HfNi2Si2 (I4/mmm): which strain along [001] under uniaxial stress gives a density of 8.549 g/cm³, to within 0.004 g/cm³? Calculations with MACE-MPA-0 in MACE 0.3.16 should answer this. We are restricted to -2, -1, 0, +1 and +2 %. Any other setting cannot be run.

The first calculation, at +2 %, comes out at 8.527 g/cm³. 0 % next, because the value is too low and stretching a crystal usually lowers its density. Result: 8.569 g/cm³. From a linear estimate the target lies at about +1.0 %. The run at +1 %, as near as is available, gives 8.549 g/cm³. Inside the tolerance, so search finished. Total: three runs.